Using MACE-MPA-0 in MACE 0.3.16, we look for the pressure that brings the volume per atom of Zr2TiO6 (Immm) to 10.71 Å³, with a tolerance of 0.01 Å³. The available settings are limited to 0, 1.5, 3 and 6 GPa.

Starting at 0 GPa, the result is 10.78 Å³.
Our current value is too high, and pressure lowers the volume per atom. The search therefore moves to 3 GPa, which gives 10.65 Å³.
Drawing a straight line through the last two results, we expect the target near 1.6 GPa. We take the closest available setting, 1.5 GPa, and get 10.71 Å³.
This lies within the tolerance around the target of 10.71 Å³, and the search stops after three runs.